Calculations with PET-OMat-S in UPET search 14 palladium-doped crystals for a substitution energy of 7.453 eV, within 0.100 eV, one candidate at a time. The table below collects the distance to the site's neighbours of every candidate, taken from earlier calculations.

```
candidate  crystal structure                                                              defect  mean distance to neighbours (Å)
Ta                       bcc                                          Pd-doped, cell of 32 atoms                             2.86
Cu3PSe4               Pmn2_1                                          Pd-doped, cell of 32 atoms                             2.51
Au3Pt5                I4/mmm                                          Pd-doped, cell of 32 atoms                             2.83
PbSe               rock salt                                          Pd-doped, cell of 32 atoms                             2.79
PtRu                    R-3m  Pd-doped, +1% biaxial strain in the (0001) plane, cell of 32 atoms                             2.78
NaPt3B                P6/mmm                                          Pd-doped, cell of 30 atoms                             2.20
TiAg                  P4/nmm                                          Pd-doped, cell of 32 atoms                             2.92
SiO2                P4_2/mnm                                          Pd-doped, cell of 24 atoms                             1.95
AlP              zinc blende                                          Pd-doped, cell of 54 atoms                             2.38
MnNiSb          half-Heusler                                          Pd-doped, cell of 24 atoms                             2.65
Cu2ZnSnS4              I-42m                                          Pd-doped, cell of 32 atoms                             2.35
NiPtSi2               Pmn2_1                                          Pd-doped, cell of 32 atoms                             2.66
Al4NiRu3               Im-3m                                          Pd-doped, cell of 32 atoms                             2.63
FeNi3             Cu3Au type                                          Pd-doped, cell of 32 atoms                             2.56
```

For palladium-doped crystals, earlier results link a larger distance to the site's neighbours to a lower substitution energy in most cases, and the search relies on this link.

The first candidate is Pd-doped NiPtSi2, and its substitution energy is -0.173 eV.

The value lies below the target, and Pd-doped SiO2, with a smaller distance to the site's neighbours of 1.95 Å, comes next. The calculation yields 7.451 eV.

The search therefore ends with this crystal, after two runs.